Finding the pressure that gives GaBN2 (P-6m2) a chosen lattice parameter a

For GaBN2 (P-6m2), the question is which pressure gives a lattice parameter a of 2.9297 Å within 0.0007 Å. It is answered with rev-vdW-DF2 calculations, run in VASP. Only the settings 0, 1, 2, 3 and 4 GPa are available for runs.

The search starts at 3 GPa, with a result of 2.9268 Å.

It is known that pressure usually shortens the lattice parameters. As the value obtained so far is too low, the search moves to 2 GPa, and the result there is 2.9301 Å.

Since this falls within the tolerance, the search is complete after two runs.